Among 14 crystals of space group Pmm2, a crystal is sought whose effective electron mass is 0.63 mₑ ± 0.03 mₑ. Candidates are calculated one by one with PBE in GPAW 26.7.0. Values of band gap for the candidates, from earlier calculations:

```json
[
  {"candidate": "Zn3CdTe3S", "band gap (eV)": 0.52},
  {"candidate": "Li2Ag2BrCl3", "band gap (eV)": 2.02},
  {"candidate": "CdPbTeSe", "band gap (eV)": 0.48},
  {"candidate": "Zr3HfO8", "band gap (eV)": 4.14},
  {"candidate": "Mg2Cd2Te2SeS", "band gap (eV)": 1.13},
  {"candidate": "Cs2Pb2I3Br3", "band gap (eV)": 1.62},
  {"candidate": "Ba3ZrTi2O9", "band gap (eV)": 2.12},
  {"candidate": "Mg2ScTaO6", "band gap (eV)": 2.63},
  {"candidate": "MgZnCd2Te3Se", "band gap (eV)": 0.86},
  {"candidate": "SrSn2PbO6", "band gap (eV)": 0.93},
  {"candidate": "BaTiH2Se2", "band gap (eV)": 0.66},
  {"candidate": "CaZr2SnO6", "band gap (eV)": 2.93},
  {"candidate": "MgZn3S4", "band gap (eV)": 2.27},
  {"candidate": "KLuTeSe", "band gap (eV)": 1.80}
]
```

Rule from earlier results, limited to crystals of space group Pmm2: a larger band gap mostly goes with a larger effective electron mass. This rule guides the choice.

SrSn2PbO6 is calculated first. Its effective electron mass is 0.23 mₑ. The value is below the target, which calls for a larger band gap. Mg2ScTaO6, at 2.63 eV, gives 0.48 mₑ. Too low. Next: CaZr2SnO6, with a larger band gap (2.93 eV). Result: 0.65 mₑ. CaZr2SnO6 meets the target with 0.65 mₑ.